### Searching crystals that contain sulfur for a given volume per atom

Target: a volume per atom of 15.2 Å³, within 0.5 Å³. Candidates: 14 crystals that contain sulfur. Each is calculated in turn with rVV10 in the unnamed code. The mean atomic mass of each candidate is already known:

| candidate | structure | mean atomic mass (u) |
|---|---|---|
| Hf3VS8 | P-3m1 | 70.2 |
| GeBiSb3S7 | P3m1 | 72.6 |
| GeS | rock salt | 52.3 |
| Sn4TeSeSO | Pm | 91.2 |
| W2Mo3Se7S3 | Cm | 87.0 |
| Ga2Bi2Te3S3 | Pm | 103.6 |
| SnS | zinc blende | 75.4 |
| NaInS | Pma2 | 56.6 |
| Ti3TeS5 | Cm | 47.9 |
| Ge2SeS | P2_1/c | 64.1 |
| H2C8SNF3 | P-1 | 13.4 |
| As2H2C9S2Cl2 | P-1 | 23.2 |
| MnGa2S4 | P-3m1 | 46.1 |
| WMoSe2S2 | P3m1 | 83.6 |

The choice is guided by earlier results for crystals that contain sulfur: where the mean atomic mass is higher, the volume per atom is mostly larger as well. For Ge2SeS, the first candidate, the volume per atom comes out as 23.7 Å³. The last result is too high. A lower mean atomic mass points to As2H2C9S2Cl2 (23.2 u), which gives 15.9 Å³. By a straight line through the two latest results, the target lies near a mean atomic mass of 19.5 u. H2C8SNF3, at 13.4 u, is nearest and gives 11.7 Å³. The search stops here. Judging by the results and the rule that guided the search, a crystal with 15.2 Å³ should have a mean atomic mass from 13.4 u to 23.2 u. No candidate still untried has a mean atomic mass in that window. The closest was As2H2C9S2Cl2, with 15.9 Å³.